Setting the lattice parameter c of ZrHf2SnO8 (Cmmm) by pressure

Sought here is the pressure at which ZrHf2SnO8 (Cmmm) attains a lattice parameter c of 6.442 Å, within 0.002 Å, as calculated with PBE in VASP 6.6.1. Only the following settings are available for the runs: 0, 1.5, 3 and 6 GPa.

Starting at 0 GPa, the calculation yields 6.479 Å. So far the value is too high. Since pressure usually shortens the lattice parameters, the next setting lies on the side that corrects this, and 3 GPa gives 6.460 Å.

According to a straight line through the last two runs, about 5.8 GPa should meet the target. The run at 6 GPa, the closest setting, gives 6.442 Å. This lies within the tolerance, and the search ends here.

The table below gives every run in the order of execution.

| pressure (GPa) | c (Å) |
|---|---|
| 0 | 6.479 |
| 3 | 6.460 |
| 6 | 6.442 |